### Matching a target Debye temperature within a set of crystals of space group P3m1

Here the search is over 12 crystals of space group P3m1 for a Debye temperature of 155.8 K, allowing 20.0 K. The calculations are done one at a time with LDA in SIESTA 5.4.2.

The mean atomic mass is already known for every candidate, as listed below.

```
candidate   mean atomic mass (u)
MgBeO2                     16.33
MgZnO2                     30.42
ZnGeSe                     72.33
NaLi5Bi2                   59.46
CdGeSe                     88.00
MgCdHgSe3                  95.70
MgZnAsI                    72.88
NaLi5Sb2                   37.65
NaLi5P2                    14.95
Al2GaSb2As                 73.69
NaLi5As2                   25.94
MgCd2Se3                   81.01
```

Among crystals of space group P3m1, the earlier results show a trend: a higher mean atomic mass mostly comes with a lower Debye temperature. This tells us where to look.

1. The first candidate, CdGeSe, gives 235.1 K.
2. The value is above the target. A crystal with a higher mean atomic mass is needed, so I took MgCdHgSe3 (mean atomic mass of 95.70 u), and it gives 167.8 K.

This crystal matches the target within tolerance, which ends the search.